We want the biaxial strain in the (0001) plane at which the minimum direct gap of In4Se3S (P3m1) comes to 0.81 eV, give or take 0.03 eV. Calculations with PBE+D3(BJ) in GPAW 26.7.0 should tell us. The choice is restricted to the settings we can actually run, which are -2.4, -1.2, 0 and +1.2 %.

The first run, at 0 %, gives 0.37 eV. Too low so far. One run is not enough to know which way to go, so a second one at -2.4 % follows, giving 0.80 eV. Close enough to the target of 0.81 eV, so we are done after two runs.